This section follows a search for the strain along [0001] under uniaxial stress that brings the transverse strain of SiO2 (P3_221) to -0.05 %, with a tolerance of 0.02 %, based on WC runs in GPAW. Runs are available at -2, -1, +1 and +2 % and at no other settings, which means the setting in question can only be one of these.

At -1 %, the first value obtained is 0.10 %. It is known that a crystal that is stretched in one direction usually shrinks across it. With the current value too high, this pointed the search toward +2 %, and the run there gave -0.18 %. From a straight line through the last two runs, the target should be reached at about +0.6 %. The next run is therefore made at +1 %, the nearest setting available, and gives -0.06 %. This satisfies the tolerance, and the search is complete.